## Screening crystals that contain tin for a chosen band gap

The task is to find which of 9 crystals that contain tin has a band gap of 5.54 eV, within 0.10 eV. The band gap is calculated one candidate at a time with PBE0 in VASP. Before these calculations, the structures were relaxed with PBE, which is a different method from the one used for the values here. What we did know from the start is the mean atomic mass of each crystal:

| candidate | mean atomic mass (u) |
|---|---|
| CsSnI3 (Pnma) | 126 |
| Si2GeSnO8 (C2) | 31 |
| Na2SnCl6 (P4/mnc) | 42 |
| HfSnPb2O6 (P4/mmm) | 81 |
| Ba2TiSnO6 (P4mm) | 54 |
| SnPbO3 (cubic perovskite) | 75 |
| GeSn2Te3 (P-3m1) | 115 |
| ZrHfSnO6 (P3m1) | 54 |
| Ca6SnPbO2 (Fm-3m) | 60 |

Among crystals that contain tin, a higher mean atomic mass has mostly gone with a smaller band gap in earlier results. I used that to guide the choice.

Starting with GeSn2Te3, the calculated band gap is 0.93 eV. That is too low, so the next candidate should have a lower mean atomic mass: Na2SnCl6, with a mean atomic mass of 42 u. It gives 4.72 eV. The value is too low. Going to a lower mean atomic mass leads to Si2GeSnO8 at 31 u, which gives 5.55 eV. This crystal is the answer, since its result is within the tolerance of the target.